Goal: find which of 11 crystals that contain titanium has an elastic constant C33 of 426.2 GPa, within 10.0 GPa. Candidates are calculated one at a time with MACE-MPA-0+D3(BJ) in MACE 0.3.16.

For each candidate, the formation energy from earlier calculations is listed below.

\begin{tabular}{lrr}
\hline
candidate & structure & formation energy (eV/atom) \\
\hline
TiSnSeS3 & P3m1 & -0.8813 \\
Hf4Ti2SiGeO16 & P-4m2 & -3.2644 \\
TiSnPb2O6 & P4mm & -2.0709 \\
MgTiO3 & R3c & -3.1588 \\
TiPbBi2O6 & R3 & -1.8964 \\
BaSr2ZrTi2O9 & P-3m1 & -3.3813 \\
BaTiSO2 & P4/mmm & -2.5970 \\
ScTiTaO6 & P4\_2nm & -3.3201 \\
TiPbSeO2 & P4/mmm & -1.7311 \\
TiZn2GeO6 & R3 & -2.1447 \\
NaLaTi2O6 & P4/mmm & -3.2641 \\
\hline
\end{tabular}

Among crystals that contain titanium, a higher formation energy has mostly gone with a lower elastic constant C33 in earlier results, and the choice follows this. The first candidate is TiZn2GeO6, with an elastic constant C33 of 242.8 GPa. Since the value is too low, we pick ScTiTaO6, whose formation energy is lower at −3.3201 eV/atom. The result is 437.0 GPa. Linear estimate from the last two results: formation energy about −3.2547 eV/atom. Nearest remaining: NaLaTi2O6, with −3.2641 eV/atom, giving 333.3 GPa. The value falls short, so we choose a lower formation energy. Hf4Ti2SiGeO16, with −3.2644 eV/atom, gives 423.2 GPa. With the target, 426.2 GPa, met, this is the crystal sought. The search ends after four runs.